Goal: find the pressure at which Si3N4 (P31c) has a lattice parameter a of 8.0056 Å, give or take 0.0040 Å. Method: GFN1-xTB in tblite 0.8.0. The settings we could run are 0, 1.5, 3 and 6 GPa. Nothing in between was computed.

Starting at 1.5 GPa gives 7.9834 Å.

The value so far is too low. Since pressure usually shortens the lattice parameters, the next run goes to 0 GPa, which gives 8.0050 Å. Good enough. The search ends here, after two runs in total.